Among 14 crystals that contain aluminium, we are looking for one with a Young's modulus of 65 GPa, within 10 GPa. We compute the Young's modulus for one crystal after another, using PET-OMAD-S in UPET. Earlier calculations give us the formation energy of every candidate, as listed here:

<table>
<tr><th>candidate</th><th>structure</th><th>formation energy (eV/atom)</th></tr>
<tr><td>AlGa2InSbAs3</td><td>Cm</td><td>−0.248</td></tr>
<tr><td>ScAl6GaN8</td><td>Pm</td><td>−1.382</td></tr>
<tr><td>AlP</td><td>wurtzite</td><td>−0.565</td></tr>
<tr><td>Y2Sc6AlInN10</td><td>P1</td><td>−1.679</td></tr>
<tr><td>ScAl2InN4</td><td>I-4</td><td>−1.140</td></tr>
<tr><td>Al2In2SbP3</td><td>Cmm2</td><td>−0.262</td></tr>
<tr><td>Sc2AlInN4</td><td>P2/m</td><td>−1.247</td></tr>
<tr><td>AlPt</td><td>P2_13</td><td>−1.042</td></tr>
<tr><td>Al2GaIn3Sb6</td><td>C2</td><td>−0.088</td></tr>
<tr><td>Al6SbAs2P3</td><td>P3m1</td><td>−0.411</td></tr>
<tr><td>Al4GaSb4As</td><td>Cm</td><td>−0.156</td></tr>
<tr><td>Mg2AlAgTe4</td><td>I-42m</td><td>−0.549</td></tr>
<tr><td>Ta2Al5Ag</td><td>P4/mmm</td><td>−0.130</td></tr>
<tr><td>Al3Ga3In2As6N2</td><td>C2</td><td>−0.302</td></tr>
</table>

We can use a trend from earlier results: among crystals that contain aluminium, when the formation energy goes up, the Young's modulus mostly goes down. So when the Young's modulus should be lower, we pick a candidate whose formation energy is higher. Our first choice is AlP, and we get 104 GPa. The result exceeds the target. The next choice, Al3Ga3In2As6N2, has a higher formation energy of −0.302 eV/atom and gives 100 GPa. The result exceeds the target, so a higher formation energy is needed. Al2GaIn3Sb6 has −0.088 eV/atom and gives 60 GPa. This is the one, so we stop the search here.